### Finding a match for a given surface energy in films with (110) faces that contain gold

Search among 12 films with (110) faces that contain gold for a surface energy of 1.086 J/m², tolerance 0.050 J/m². Method: PBE in the unnamed code, one candidate per run.

The table lists the mean nearest-neighbour distance for each candidate, from earlier calculations.

| candidate | crystal structure | film | mean nearest-neighbour distance (Å) |
|---|---|---|---|
| CsAu(110) | CsCl type | 15.5 Å | 3.734 |
| CuAuPtRu(110) | Pmm2 | 9.0 Å | 2.591 |
| CoAu(110) | P4/mmm | 5.9 Å | 2.671 |
| Zn2AuPd(110) | Heusler | 6.6 Å | 2.666 |
| ScAuSn(110) | half-Heusler | 6.9 Å | 2.798 |
| CoCuAuPt(110) | Pmm2 | 6.7 Å | 2.603 |
| Au2PbP2(110) | Cmcm | 12.7 Å | 2.425 |
| TiZn2Ni2Au(110) | P4mm | 8.4 Å | 2.507 |
| CuAu(110) | P4/mmm | 8.2 Å | 2.678 |
| InAuSn(110) | C2/m | 10.7 Å | 2.801 |
| In2Au(110) | antifluorite | 7.1 Å | 2.877 |
| RbAu(110) | CsCl type | 14.8 Å | 3.590 |

For films with (110) faces that contain gold, earlier results show a trend: those with a larger mean nearest-neighbour distance mostly have a lower surface energy. The search uses this. We start with TiZn2Ni2Au(110). Result: 1.299 J/m². Too high. Next is a crystal with a larger mean nearest-neighbour distance: CuAu(110), at 2.678 Å. It gives 1.103 J/m². That matches the target of 1.086 J/m². This is the crystal sought.